Candidates are taken from 11 crystals of space group R-3m that contain platinum and calculated one by one with VASP at the r2SCAN level, until one has a net spin moment per atom within 0.03 μB of 0.66 μB. The calculations use structures previously relaxed with PBEsol. For each candidate, the density of states near the Fermi level from earlier calculations is listed below.

| candidate | DOS within 0.2 eV of the Fermi level (states/eV per atom) |
|---|---|
| CoPt | 0.864 |
| NiPt | 0.648 |
| CoNi2Pt | 1.051 |
| Co2PtRh | 1.031 |
| MnFeCo3Pt3 | 0.705 |
| FeNi2Pt | 0.972 |
| Nb2FePt3 | 0.728 |
| MnAl2Pt4Ir | 0.525 |
| MnGa2Pt4Re | 0.464 |
| MnAl2Pt4Ru | 0.692 |
| CoCu4Pt | 0.427 |

Earlier results for crystals of space group R-3m that contain platinum show that those with a higher density of states near the Fermi level mostly have a larger net spin moment per atom. This guides the choice of candidates.

The search starts with FeNi2Pt, which gives 1.15 μB. Above target. A candidate with a lower density of states near the Fermi level is taken: MnAl2Pt4Ru, density of states near the Fermi level = 0.692 states/eV per atom, giving 0.59 μB. Linear estimate from the last two results: density of states near the Fermi level ≈ 0.727 states/eV per atom. Nearest remaining candidate: Nb2FePt3 (0.728 states/eV per atom), result 0.67 μB. This crystal fits the search, which ends after three runs.